Locating a target electron affinity for ZnCl2 (single layer) by scanning the biaxial strain in its plane

This work finds, by HSEsol calculations with VASP, the biaxial strain in its plane for which the electron affinity of ZnCl2 (single layer) equals 2.533 eV to within 0.020 eV. Prior to these calculations, the geometries were relaxed using PBEsol. The accessible settings are limited to -0.75, 0, +0.75 and +1.5 %.

Starting from 0 %, the result is 2.572 eV. The value exceeds the target. Since a single run gives no direction, we try +0.75 % next, obtaining 2.663 eV.

Since the previous step moved away from the target, the search turns to -0.75 %, yielding 2.483 eV. Between the adjacent settings -0.75 % and 0 %, the results enclose the target of 2.533 eV. Neither lies within the tolerance, however. The best available setting is 0 %, giving 2.572 eV. A linear estimate puts the target at roughly -0.33 %.